Runs with PBEsol in the unnamed plane-wave code determine at which strain along [0001] under uniaxial stress the density of Ga2O3 (R-3) equals 6.213 g/cm³, within 0.010 g/cm³. We can run calculations only at -2.4, -1.2, 0, +1.2 and +2.4 %.

The search begins at 0 %, with a result of 6.118 g/cm³.

The value so far is too low. Since stretching a crystal usually lowers its density, the search moves to -2.4 %, which gives 6.217 g/cm³.

This lies within the tolerance of the target, so the search ends here.